In this section I look among 11 crystals of space group R-3m for one whose elastic constant C11 is 221.85 GPa, to within 20.00 GPa. Each candidate was calculated in turn with MACE-MPA-0, using MACE. The following table summarises the mean nearest-neighbour distance of each candidate, taken from calculations carried out earlier.

| candidate | mean nearest-neighbour distance (Å) |
|---|---|
| TiTaB2 | 2.2732 |
| AlNiCu2 | 2.5500 |
| Zr2Co3Ni | 2.5789 |
| CaNiO2 | 2.2252 |
| Mg2Mn3AlSe8 | 2.5831 |
| Hf5CN4 | 2.2642 |
| SrCaBr4 | 3.1189 |
| Hf2Ti2C3N | 2.2238 |
| Cu3Ag3Sn2 | 2.6942 |
| Co3AgW2 | 2.5311 |
| Al3In2N5 | 2.1371 |

My choice is guided by earlier results for crystals of space group R-3m, in which those with a larger mean nearest-neighbour distance mostly show a lower elastic constant C11.

The first candidate is SrCaBr4, with an elastic constant C11 of 41.10 GPa.

The result is below the target. Moving to a smaller mean nearest-neighbour distance, I took Cu3Ag3Sn2, at 2.6942 Å, which gives 113.87 GPa.

Since the value falls short of the target, the next candidate should have a smaller mean nearest-neighbour distance. I chose Co3AgW2 (2.5311 Å) and obtained 382.37 GPa.

The straight line through the previous two points meets the target at a mean nearest-neighbour distance near 2.6286 Å. I chose Mg2Mn3AlSe8, at 2.5831 Å, as the nearest remaining candidate and found 90.98 GPa.

This is too low, so I turned to a crystal with a smaller mean nearest-neighbour distance: AlNiCu2, whose mean nearest-neighbour distance is 2.5500 Å. It gives 218.51 GPa.

With this, I have found the crystal sought. The search took five runs.